The target is a longitudinal speed of sound of 4.08 km/s, within 0.10 km/s, among 12 crystals of space group Cm. The longitudinal speed of sound is obtained for one candidate at a time from MACE-MPA-0 calculations in MACE 0.3.16.

The known mean atomic masses of the candidates are listed in the table below.

```
candidate    mean atomic mass (u)
AlGaIn6Te7S                   107
In5As4P                        90
AlGa2Sb2As                     81
Ir8Si7Ge                      113
Nb4AsP3                        67
GaIn5As5P                      87
AlGa4As5                       68
Al3GaIn2N6                     39
Al2Ga4SbPN4                    45
NaZrTiBiO6                     47
MgCuO2                         30
TiTaNb5N7                      57
```

The choice is guided by earlier results for crystals of space group Cm, in which those with a higher mean atomic mass mostly have a lower longitudinal speed of sound.

For TiTaNb5N7, the first candidate, the calculated longitudinal speed of sound is 6.77 km/s.

The result lies above the target. Moving to a higher mean atomic mass, the next candidate is AlGaIn6Te7S, at 107 u, and it gives 2.49 km/s.

A straight line through the last two results puts the target at a mean atomic mass of about 88 u. Of the remaining candidates, GaIn5As5P comes nearest (87 u), and it gives 4.12 km/s.

The result matches the target of 4.08 km/s, so this is the crystal that was looked for.